We seek the thickness of a film with (11-20) faces that brings the ionisation energy of MgCdS2 (R-3m) to 5.29 eV. The tolerance is 0.03 eV. Calculations use PBE in CP2K. Structural relaxation was done separately, with r2SCAN. Calculations are available only at 3.8, 7.6, 11.4 and 15.2 Å.

Run one uses 3.8 Å and gives 5.73 eV. The search began at an end of the available settings. That result exceeds the target. The next candidate is 7.6 Å, on the only side left. It yields 5.28 eV. The tolerance is met, and the search ends here.